Finding the right share of Mo replaced by Re for a chosen formation energy in Mo4Te3Se2S3 (Cm)

At which share of Mo replaced by Re does the formation energy of Mo4Te3Se2S3 (Cm) reach -0.4540 eV/atom, within 0.0300 eV/atom? Calculations with PBE+D3(BJ) in the unnamed code can answer this. Runs were possible at a fixed set of settings only. These were 0, 25, 50, 75 and 100 %.

A first calculation at 25 % gives -0.5191 eV/atom.
The result is below the target. We need a second point to learn the direction. At 0 %, we get -0.6371 eV/atom.
Draw a straight line through the last two points. It reaches the target near 39 %. At 50 %, the nearest option, the result is -0.3907 eV/atom.
Between 25 % and 50 % there are no other settings to try. Their results fall on either side of -0.4540 eV/atom, but neither is close enough. The nearer one is 50 %, which gives -0.3907 eV/atom. A straight line between the two results crosses the target at about 38 %.